We are looking among 8 crystals that contain nitrogen for one with a transverse speed of sound of 2.80 km/s, give or take 0.08 km/s. Each candidate is calculated separately with PET-OMAD-S in UPET.

This table gives the known mean atomic mass for every candidate.

```
candidate          mean atomic mass (u)
Ti2MoCN2 (I4/mmm)                  38.6
Ti2PN (R-3m)                       35.2
La4PN3 (Pm-3m)                     78.6
Sc4AlInN6 (C2/m)                   33.8
Al3Ga2B3N8 (Pm)                    22.8
HfTi3N2 (Amm2)                     58.4
HfTiCN (P4/mmm)                    63.1
V3Ga3N8 (P-6)                      33.9
```

In earlier results for crystals that contain nitrogen, the transverse speed of sound was mostly lower where the mean atomic mass was higher. This tells us which candidate to try next. We start with HfTiCN: 4.25 km/s. Too high, which points to a higher mean atomic mass. La4PN3, at 78.6 u, gives 2.76 km/s. That matches the target 2.80 km/s within the tolerance, so this is the crystal we wanted.